Thickness of a film with (111) faces as a control on the net spin moment per atom of Fe (bcc)

I now ask what thickness of a film with (111) faces brings the net spin moment per atom of Fe (bcc) to 2.54 μB, allowing a tolerance of 0.01 μB. To find out, I carried out a series of PBE calculations in GPAW. The available data are limited to the settings 4.1, 5.7, 7.4 and 9 Å.

A first calculation at 9 Å yields 2.46 μB. I began at one end of the range of settings, and the result there was too low. All remaining candidates lie on the opposite side, so the second run uses 7.4 Å. It gives 2.53 μB. This lies within the tolerance of the target, so I end the search here, after two runs.